Among 10 crystals of space group Immm, which one reaches a formation energy of -0.70 eV/atom within 0.06 eV/atom? The formation energy is calculated for a single candidate at a time, using PBE in CP2K.

The table below gives the volume per atom for each candidate, as obtained in earlier calculations.

| candidate | volume per atom (Å³) |
|---|---|
| Co2PdSi6 | 13.88 |
| Co2NiSi6 | 12.87 |
| Ti3Mo2N5 | 9.83 |
| Zr2HfCN2 | 12.36 |
| ZrHf2Nb2N5 | 11.44 |
| Lu2InN3 | 13.50 |
| Co2PtSi6 | 13.93 |
| ZrWGe2 | 17.70 |
| TaVSi2 | 14.46 |
| BiSbSe3 | 28.01 |

Previous results for crystals of space group Immm point to a simple trend, in which those with a larger volume per atom mostly also have a higher formation energy. The choice of candidates follows this trend. We start with Lu2InN3, which gives -1.12 eV/atom. The value is too low. ZrWGe2 has a larger volume per atom, namely 17.70 Å³, so it comes next, giving -0.05 eV/atom. Drawing a straight line through the last two points, we expect the target at a volume per atom of roughly 15.15 Å³. TaVSi2, with 14.46 Å³, is nearest among those left. Its result is -0.24 eV/atom. The value is too high. Co2PdSi6 has a smaller volume per atom, namely 13.88 Å³, so it comes next, giving -0.32 eV/atom. The results so far and the rule that guided the search indicate that the crystal we are after should have a volume per atom between 13.50 Å³ and 13.88 Å³. None of the untried candidates falls in that range, so the search ends here without a match. The closest result was that of Co2PdSi6, at -0.32 eV/atom.